To find the biaxial strain in its plane giving Sb8Te5Se6S (single layer) a film height of 12.064 Å (tolerance 0.030 Å), a series of PET-MAD-S 1.6 calculations was run in UPET 0.3.1. Permitted settings for the runs: 0, +1, +2 and +3 %.

At 0 %, the calculated value is 12.275 Å. Because the first run was made at an end setting and gave a value above the target, the search can continue on one side only. The next run uses +2 % and gives 11.848 Å. The linear estimate is +1.0 %. The next run is therefore at +1 %, and it gives 12.053 Å. The deviation from the target is within the tolerance, which ends the search.